The thickness of a film with (100) faces required for a given minimum direct gap of SnO2 (rutile)

The minimum direct gap of SnO2 (rutile) depends on the thickness of a film with (100) faces. The setting at which it reaches 2.97 eV, within 0.02 eV, is located here by calculations with HSE06@PBE in GPAW 26.7.0. The crystal structures had previously been relaxed with PBE, and these calculations were made on the relaxed structures. It should be understood that results can be obtained solely at 4.8, 7.2, 9.7 and 12.1 Å.

The search begins at 12.1 Å, where the value obtained is 2.87 eV.

The first run used a setting at one end of the available range, and its result was too low. Only settings on one side therefore remain, and the next run uses 9.7 Å, which gives 2.98 eV. The result is thus close enough to the target, and the search is complete after two runs.